## Minimum direct gap of MgZn4S5 (R3m) as a function of pressure

We want the pressure that brings the minimum direct gap of MgZn4S5 (R3m) to 2.31 eV. A deviation of up to 0.04 eV is accepted. The runs use LDA, in VASP 6.6.1. We can only run the calculations at 0, 4, 8 and 16 GPa.

To begin, we take 16 GPa. This yields 2.83 eV.

Starting at an extreme setting gave a value that was too high. Only one direction is now open. The next run uses 4 GPa and returns 2.39 eV.

On a straight line through the last two results, the target lies at about 1.8 GPa. At 0 GPa, the nearest available setting, we get 2.20 eV.

The target of 2.31 eV lies between the results for 0 GPa and 4 GPa. These are neighbouring settings. Neither result is within the tolerance. The closest is 4 GPa, at 2.39 eV. A straight line between the two reaches the target at about 2.3 GPa.